### Locating a target minimum direct gap among crystals of four elements

Calculations with GLLB-SC in GPAW, one candidate at a time, are to find which of 11 crystals of four elements has a minimum direct gap of 4.28 eV within 0.10 eV. The geometries come from an earlier relaxation with PBE.

For all candidates, the mean atomic mass is known in advance:

| candidate | mean atomic mass (u) |
|---|---|
| AlGaCu2O4 (C2/m) | 35.97 |
| YScNb2O8 (P1) | 37.31 |
| Be2Cd2TeSe3 (Pmm2) | 75.92 |
| Cd4PTe2Br (Pmm2) | 101.96 |
| Al2GaInN4 (Cm) | 36.82 |
| Cs2SnPbBr6 (P4/mmm) | 107.12 |
| Ba2ZrTiO6 (Pmm2) | 50.97 |
| CaZnCd2O4 (Pm) | 49.28 |
| BaMgTeS (R3m) | 80.32 |
| ZrHf2TiO8 (P-4m2) | 52.01 |
| LiGeBO4 (I-4) | 22.05 |

Since earlier results for crystals of four elements mostly pair a higher mean atomic mass with a smaller minimum direct gap, the search is steered accordingly.

The first candidate is LiGeBO4, with a minimum direct gap of 7.77 eV. Since the result lies above the target, the next candidate should have a higher mean atomic mass. The choice is Be2Cd2TeSe3 (75.92 u), giving 1.63 eV. A straight line through the two latest results suggests a mean atomic mass near 52.67 u. The remaining crystal closest to it is ZrHf2TiO8 (52.01 u), with a result of 4.22 eV. This crystal is therefore the one sought, found after three runs.